The question here is at which strain along [001] under uniaxial stress the mean nearest-neighbour distance of Mg7Ta (Fm-3m) reaches 3.0756 Å, within 0.0020 Å, and calculations with MACE-MPA-0 in MACE are used to answer it. Only the settings 0, +1, +2 and +3 % are open to calculation, which means that the value in question has to be located within this fixed set.

Starting at 0 %, one obtains 3.0989 Å. The search began at an end of the available settings, where the result proved too high. With every remaining option on the opposite side, the natural next step was +2 %, and it produced 3.0749 Å. This meets the target 3.0756 Å within the tolerance, which concludes the search after two runs.